The aim is to find the pressure at which Hf5CuSn3 (P6_3/mcm) has a density of 12.511 g/cm³, to within 0.030 g/cm³. Each run uses PBEsol in the unnamed plane-wave code. Runs can be performed at 0, 2, 4 and 8 GPa and at no other settings.

Starting at 0 GPa, the calculation returns 12.153 g/cm³. The value so far is too low. Since pressure raises the density, the next setting is 4 GPa. It gives 12.514 g/cm³. This is within the tolerance, and the search ends. Exactly 12.511 g/cm³ would correspond, by interpolation, to about 3.97 GPa.